Here the candidates are 13 crystals of space group P2/m, and the target is a formation energy of -0.47 eV/atom within 0.04 eV/atom. We compute it with r2SCAN in VASP for one crystal at a time.

From earlier calculations we have the following values of mean nearest-neighbour distance for the candidates.

| candidate | mean nearest-neighbour distance (Å) |
|---|---|
| WMo3O8 | 1.9581 |
| InCdS2Cl | 2.5746 |
| W2Si3Ge | 2.5870 |
| GaCdS2Cl | 2.4699 |
| NbMo | 2.7141 |
| LuScIn2N4 | 2.3061 |
| ReSnTe4 | 2.7286 |
| AlCdS2Cl | 2.4438 |
| VMo3N4 | 2.1217 |
| Mg2ZnGe3S6 | 2.6226 |
| Pb8Se5S3 | 3.0282 |
| SnPbPBr | 2.9310 |
| Cd3TeSe2 | 2.8476 |

For crystals of space group P2/m, earlier results suggest a simple rule: a larger mean nearest-neighbour distance usually means a higher formation energy. We let this rule steer the search.

1. The first candidate is InCdS2Cl, and its formation energy comes out as -0.75 eV/atom.
2. With the value too low, the next choice is NbMo, which has a larger mean nearest-neighbour distance of 2.7141 Å and gives -0.07 eV/atom.
3. A linear estimate from the last two points suggests a mean nearest-neighbour distance near 2.6320 Å. The closest remaining candidate is Mg2ZnGe3S6, at 2.6226 Å, which gives -0.72 eV/atom.

After three runs, we can close the search without a hit. The results and the guiding rule place the wanted mean nearest-neighbour distance between 2.6226 Å and 2.7141 Å, and no remaining candidate lies there. The nearest value we found belongs to Mg2ZnGe3S6, with -0.72 eV/atom.